This section determines which pressure brings the minimum direct gap of Sr2HfTiO6 (P4/mmm) to 3.144 eV within 0.009 eV, using r2SCAN in VASP. Before these calculations, all structures were relaxed with PBEsol. Calculations are available only at 0, 4, 8 and 12 GPa.

At 12 GPa, the starting point, the value is 3.196 eV.

A value that is too high at the extreme setting of the range leaves only one direction open. The search continued with 8 GPa and obtained 3.144 eV.

With this result inside the tolerance, the search is complete.